The task is to find, among 15 films with (10-10) faces, one with an ionisation energy of 5.580 eV ± 0.100 eV. Candidates are calculated one after another with r2SCAN in VASP. All calculations start from structures that were relaxed earlier with PBE. The following values of band gap come from earlier calculations on the candidates.

```
candidate	crystal structure	film	band gap (eV)
ZnO(10-10)	wurtzite	8.5 Å	1.4
CdTe(10-10)	wurtzite	16.2 Å	1.5
KAlMo2O8(10-10)	P-3m1	9.7 Å	0.7
InAs(10-10)	wurtzite	15.1 Å	0.6
CdS(10-10)	wurtzite	10.9 Å	1.8
InN(10-10)	wurtzite	12.4 Å	0.4
K2PtF6(10-10)	P-3m1	5.1 Å	2.9
Zn4TeS3(10-10)	–	13 Å, Te at the surface	1.2
Li3Al2GaO6(10-10)	P31m	13.9 Å	2.3
MgTe(10-10)	P6_3mc	12.0 Å	2.4
CdSe(10-10)	wurtzite	15.2 Å	1.4
Al2GaB3P3N3(10-10)	P31m	4.8 Å	1.8
Sc2InN3(10-10)	P-3m1	8.5 Å	0.4
LiCl(10-10)	wurtzite	6.8 Å	6.6
YAl2N3(10-10)	P-3m1	13.4 Å	0.6
```

A guide for the search comes from earlier results for films with (10-10) faces. Within this group, a larger band gap mostly goes with a higher ionisation energy. We start with Sc2InN3(10-10). Its ionisation energy comes out as 3.759 eV. The value is too low, so the search turns to a larger band gap: MgTe(10-10), at 2.4 eV, gives 5.838 eV. From the last two points, a straight line suggests a band gap of about 2.2 eV. Among those left, Li3Al2GaO6(10-10) is closest at 2.3 eV. Its result is 6.157 eV. The result for Li3Al2GaO6(10-10) moved away from the target, against the rule of thumb, so the band gap is not all that counts. The search continues. Since the value is too high, the next crystal should have a smaller band gap. The choice is CdTe(10-10), at 1.5 eV, and it yields 5.571 eV. With this the search is complete. This crystal meets the target of 5.580 eV within the tolerance.